For MgZn (CsCl type), the density depends on the pressure. Runs with PBEsol in Quantum ESPRESSO are used to find where it equals 4.807 g/cm³, within 0.020 g/cm³. The available runs are limited to 0, 2.5, 5 and 7.5 GPa.

The search starts at 0 GPa, where the value is 4.332 g/cm³. The value so far is too low. It is known that pressure raises the density. The next setting is therefore 5 GPa, on the side this points to. It gives 4.671 g/cm³. By a linear estimate, the target lies at about 7.0 GPa. The closest setting we can use is 7.5 GPa, which gives 4.815 g/cm³. This lies within the tolerance. The search ends here.